### Finding the biaxial strain in the (110) plane at which GaP (zinc blende) reaches a given electronic permittivity

Runs with HLE16 in VASP 6.6.1 were made to find the biaxial strain in the (110) plane at which GaP (zinc blende) had an electronic permittivity of 8.492, within 0.010. The geometries had been relaxed with a different method, r2SCAN, prior to these calculations. Only the settings -1, 0, +1 and +2 % were available for the runs.

Starting at 0 %, the calculated value was 8.282. Being too low, the first result alone did not indicate which way to move. A second run at +2 % gave 8.491. The result lay close enough to the target of 8.492, so the search stopped here.